# Share of Cl replaced by I and the mean nearest-neighbour distance of Cs4GeSnCl12 (R-3m)

For Cs4GeSnCl12 (R-3m), the question is which share of Cl replaced by I gives a mean nearest-neighbour distance of 3.13 Å within 0.02 Å. Each run is an r2SCAN calculation in the unnamed plane-wave code. The answer is limited to the computed settings, which are 0, 8.3, 58.3, 91.7 and 100 %.

A first calculation at 58.3 % yields 2.84 Å.
Since the result falls short of the target and a single run cannot show the direction, 8.3 % is tried next. The result is 2.69 Å.
The last step went the wrong way, so 91.7 %, on the other side, is next. It gives 3.05 Å.
The last step went the right way but not far enough, so 100 % is next. It gives 3.12 Å.
This value is close enough to 3.13 Å, so no further runs are needed. Total: four runs.